This section describes a search for the biaxial strain in the (11-20) plane that brings the mean nearest-neighbour distance of GaAlN2 (P3m1) to 1.9082 Å, within 0.0010 Å. All runs use PBE in the unnamed code. Calculations are available only at the following settings: -2.4, -1.6, -0.8 and 0 %.

The search begins at 0 %, where the result is 1.9253 Å. At this stage the result is too high. It is known that stretching a crystal usually moves its atoms apart. The search therefore moves to -1.6 %, where the calculated value is 1.9079 Å. The result matches the target within the tolerance, and the workflow stops after two runs. From the runs on either side, the setting that gives exactly 1.9082 Å is estimated by interpolation to be about -1.572 %.